This search aims to find the biaxial strain in the (0001) plane at which LaCuO2 (R-3m) attains a density of 5.344 g/cm³, to within 0.010 g/cm³, using PBE calculations in the unnamed plane-wave code. Runs were possible at -1.5, -0.75, 0, +0.75 and +1.5 % and at no other settings, which limits the question to these points.

A first calculation at +0.75 % gives 5.248 g/cm³.

The value so far was too low. Because stretching a crystal usually lowers its density, the next run used 0 %, which gave 5.298 g/cm³.

Drawing a straight line through the last two results places the target near -0.69 %. The run at -0.75 %, the nearest possible setting, gives 5.348 g/cm³.

This lies within the tolerance, so the search ends here.